**Which of the crystals that contain potassium has the wanted formation energy?**

Which of these 12 crystals that contain potassium has a formation energy of −0.32 eV/atom, within 0.08 eV/atom? To answer that, the candidates were calculated one at a time with r2SCAN in GPAW 26.7.0. We already have the mean nearest-neighbour distance of each candidate from previous calculations. They are:

```
candidate,mean nearest-neighbour distance (Å)
KYSn2O6 (Fm-3m),2.1724
KGeI3 (R3m),2.9403
KBi2 (cubic Laves),3.5670
K2SnCl6 (Fm-3m),2.6811
KAuTe (P6_3/mmc),3.0339
K2MgF4 (I4/mmm),2.1694
K2PdBr4 (P4/mmm),2.7323
K6SbPTe8 (Amm2),2.9258
K2SnCl6 (P4/mnc),2.6279
KNiF3 (cubic perovskite),2.1744
K4CdAs2 (R-3m),2.9891
KYSn2O6 (Amm2),2.1242
```

A helpful pattern from earlier work on crystals that contain potassium is that those with a larger mean nearest-neighbour distance mostly have a higher formation energy. We can use that to decide which candidate to try.

I started with K4CdAs2, which gives −0.56 eV/atom. Too low, so the next choice is a crystal whose mean nearest-neighbour distance is larger. That is KAuTe, at 3.0339 Å, and it comes out at −0.78 eV/atom. The result for KAuTe moved away from the target, against the rule of thumb, so the mean nearest-neighbour distance is not all that counts. The search goes on. Since the value falls short, the next candidate is KBi2, whose mean nearest-neighbour distance of 3.5670 Å is larger. The result is −0.33 eV/atom. That is close enough to −0.32 eV/atom, so the search stops with this crystal.